The question is which biaxial strain in the (001) plane gives Cd2Bi2S4IBr (Cm) a volume per atom of 25.478 Å³, to within 0.050 Å³. I answered it with PET-OMAD-S calculations in UPET 0.3.1. Runs are only available at 0, +1.2, +2.4 and +3.6 %.

A first run at 0 % gives 25.173 Å³. So far the result is too low. Because stretching a crystal usually gives it more volume, the setting moves to +2.4 %, which gives 25.832 Å³. Drawing a straight line through the last two results gives about +1.1 %. At +1.2 %, the closest setting, the result is 25.480 Å³. That is within the tolerance, so the search stops here.